One candidate at a time, PBE+D3(BJ) runs in Quantum ESPRESSO look for a crystal among 9 crystals that contain sulfur with a band gap of 0.644 eV, within 0.060 eV. The geometries used here were relaxed with PBEsol beforehand.

The mean atomic mass of each candidate is already known:

| candidate | structure | mean atomic mass (u) |
|---|---|---|
| Zn3CdSeS3 | P3m1 | 60.5 |
| SiPbS4 | I-4 | 60.6 |
| Ga2CdS4 | I-4 | 54.3 |
| Bi2SO2 | I4/mmm | 96.4 |
| CuSbS2 | Pnma | 62.4 |
| Zn8Se3S5 | P3m1 | 57.5 |
| Na3PS4 | P-42_1c | 28.5 |
| Mg8Cd2TeSeS8 | Pm | 44.1 |
| Cd2HgS3 | I-4m2 | 86.9 |

For crystals that contain sulfur, earlier results suggest that the band gap is mostly smaller where the mean atomic mass is higher, so the choice follows the mean atomic mass.

First candidate: Na3PS4, with a band gap of 2.219 eV.

To come down, the next choice is Cd2HgS3, whose mean atomic mass of 86.9 u is higher. It gives 0.518 eV.

The result is too low. Next comes CuSbS2, whose mean atomic mass is lower (62.4 u). It gives 0.642 eV.

This is the crystal that was wanted, and the search ends.